The target is an ionisation energy of 5.88 eV for AlP (wurtzite). A deviation of up to 0.01 eV is acceptable. We change the thickness of a film with (10-10) faces and calculate with PBE in CP2K 2026.2. The crystal structures were relaxed before these calculations. This was done with another method, r2SCAN. Keep in mind that only a few settings are available. They are 6.7, 10, 13.4 and 16.7 Å.

Our starting point is 6.7 Å. There the calculation gives 6.02 eV. The first run sat at one end of the range of settings, and its result came out too high. That leaves settings on one side only. The next run, at 10 Å, gives 5.93 eV.

The last step went the right way. It did not go far enough. So we continue to 13.4 Å, which gives 5.90 eV. We are getting closer. To reach the target, we go further, to 16.7 Å. This yields 5.88 eV. 16.7 Å is the answer. It gives 5.88 eV, which meets the target of 5.88 eV. This took four runs.